Among 11 crystals that contain nitrogen, one with a band gap of 1.182 eV, within 0.100 eV, is sought. Calculations with HSEsol in VASP are run one candidate at a time. All structures come from an earlier relaxation with PBE.

The table below gives the mean atomic mass of each candidate, which is already known.

```
candidate,structure,mean atomic mass (u)
HgIr3N,Pm-3m,158.25
PrN,rock salt,77.46
SiGe5N8,Pm,35.95
GaInB2N4,P-42m,32.77
TaNb5N6,Pmm2,60.79
Ti2N2O,Cc,27.95
ScN,rock salt,29.48
Sc4GaN5,R-3m,31.96
GaIn3N4,P3m1,58.78
V3In3N8,P-6,43.52
MgSnN2,P3m1,42.76
```

Earlier results for crystals that contain nitrogen show a trend. Those with a higher mean atomic mass mostly have a smaller band gap. We use this to guide the choice.

First, TaNb5N6 is calculated. The result is 0.000 eV. This is under the target. Next is Ti2N2O, with a lower mean atomic mass of 27.95 u. The result is 2.522 eV. By a linear estimate, the target needs a mean atomic mass of about 45.40 u. Among the remaining crystals, V3In3N8 is closest at 43.52 u. Its result is 0.922 eV. Joining the last two results by a straight line points to a mean atomic mass near 40.99 u. MgSnN2 is nearest among those left, with 42.76 u, and gives 0.539 eV. The result for MgSnN2 went the wrong way. The mean atomic mass is clearly not the only factor. The search goes on. Since the value is too low, we move to a lower mean atomic mass. The candidate is Sc4GaN5 (31.96 u), which gives 1.155 eV. This matches the target of 1.182 eV. The search stops with this crystal.